**Search over strain along [11-20] under uniaxial stress for the density of WMoTeSe3 (P3m1)**

Target for WMoTeSe3 (P3m1): density of 7.97 g/cm³, tolerance 0.01 g/cm³. The setting varied is strain along [11-20] under uniaxial stress. Calculations use rev-vdW-DF2 in CP2K. We can compute at -2.25, -1.5, -0.75 and 0 %, and at no setting in between.

At -0.75 % the result is 8.01 g/cm³.

Current result: too high. Because stretching a crystal usually lowers its density, 0 % is the setting to try next. The run gives 7.98 g/cm³. That meets the target of 7.97 g/cm³ within tolerance. Search closed after two runs.